Finding the biaxial strain in the (001) plane at which Al2PtRh (P4/mmm) reaches a target density of states near the Fermi level

The density of states near the Fermi level of Al2PtRh (P4/mmm) is to reach 0.418 states/eV per atom, within 0.007 states/eV per atom, by a suitable choice of biaxial strain in the (001) plane. Calculations with PBE in FLEUR MaX-R8.1 find it. Structures: relaxed with PBEsol before the calculations reported here. The search is restricted to -2.25, -1.5, -0.75 and 0 %, since no other settings can be run.

Run 1, at 0 %, gives 0.399 states/eV per atom. Since the first run sat at the end of the range and came out too low, the search can move in one direction only. Step: -1.5 %, giving 0.493 states/eV per atom. Between -1.5 % and 0 % the result crosses the target, so the next setting is -0.75 %. It gives 0.422 states/eV per atom. Close enough to 0.418 states/eV per atom, within the tolerance. Done.